## Finding the biaxial strain in the plane normal to [001] that gives Pd (fcc) the pressure I want

To find the biaxial strain in the plane normal to [001] at which Pd (fcc) has a pressure of -2.3 GPa (within 0.1 GPa), I ran a series of PBEsol calculations with the unnamed plane-wave code. The choice is restricted to -3, -2.5, -2, -1.5, -1, -0.5, +0.5, +1, +1.5, +2.5 and +3 %, since those are the only settings at which runs can be made.

Starting at -3 %, the calculation yields 4.3 GPa.
Because stretching a crystal lowers the pressure in it, a result that is too high points toward -2.5 %. Running that setting gives 3.4 GPa.
Drawing a straight line through the two most recent points puts the target near +0.67 %, so the next run is at +0.5 %, the closest setting available, and it yields -0.5 GPa.
A linear estimate from the last two results points to roughly +1.88 %. Running at +1.5 %, the nearest setting to that, gives -1.4 GPa.
Following a linear estimate based on the last two runs, the target lies near +2.50 %. The nearest available choice, +2.5 %, gives -2.1 GPa.
A straight line through the last two runs reaches the target at about +2.79 %. The nearest available setting is +3 %, which gives -2.4 GPa.
That is within the tolerance of the target, so the search stops here.